We want the strain along [100] under uniaxial stress at which ZrTiPb2O6 (Amm2) has a uniaxial stress of 3.215 GPa, within 0.300 GPa. To find it, runs are made with PBEsol in Quantum ESPRESSO 7.5. A run may be requested at -2, -1, +1 and +2 %, but not at any other setting.

The first run, at -2 %, gives -2.944 GPa.

As things stand the result is too low. We know that more stretching needs more tensile stress, and this points towards +1 %. That setting gives 1.591 GPa.

From the last two runs, a linear estimate places the target near +2.1 %. The run at +2 %, the nearest available, yields 3.228 GPa.

That is close enough to the target to count, and the search ends here.